## Which thickness of a film with (111) faces gives K2PdCl6 (Fm-3m) the wanted minimum direct gap

PBE calculations in GPAW are used to find at which thickness of a film with (111) faces the minimum direct gap of K2PdCl6 (Fm-3m) equals 1.236 eV, within 0.010 eV. Calculations can be carried out only at the following settings: 5.7, 11.5, 17.2 and 23 Å.

The search starts at 11.5 Å, which gives 1.328 eV.

A second run at 5.7 Å is needed, as the value is too high and one point does not show the direction. It gives 1.500 eV.

Since the last step went the wrong way, the next run is made at 17.2 Å instead, giving 1.262 eV.

This moved toward the target without reaching it, so 23 Å is tried next and gives 1.229 eV.

That result lies within the tolerance, so the search stops here after four runs.